I searched for the share of K replaced by Cs that gave KCl (CsCl type) a density of 2.61 g/cm³ within 0.09 g/cm³, calculating each setting with LDA in VASP. Runs were possible at 0, 33.3, 50, 83.3 and 100 % and at no other settings.

The starting point was 33.3 %, and the run there gave 3.24 g/cm³. The value was above the target, but a single run gave no direction, so I tried 83.3 % as well. That gave 4.17 g/cm³.

The last step had gone the wrong way, so the next run was at 0 %, on the other side. It gave 2.57 g/cm³. This was within tolerance. The run at 0 % gave 2.57 g/cm³, close enough to 2.61 g/cm³, and the search took three runs.